### Setting the mean nearest-neighbour distance of LaYGa2O6 (P4/mmm) by adjusting the pressure

We want the pressure at which LaYGa2O6 (P4/mmm) has a mean nearest-neighbour distance of 2.0489 Å, give or take 0.0009 Å, and find it with r2SCAN in the unnamed plane-wave code. We can run calculations at 0, 2, 4 and 6 GPa and at no other settings.

Starting at 2 GPa, the result is 2.0606 Å. The value so far is too high. Since pressure usually brings the atoms closer together, the next run moves to 6 GPa, which gives 2.0484 Å. The result lies within the tolerance, which ends the search after two runs. Interpolated between the runs, the setting for exactly 2.0489 Å is about 5.84 GPa.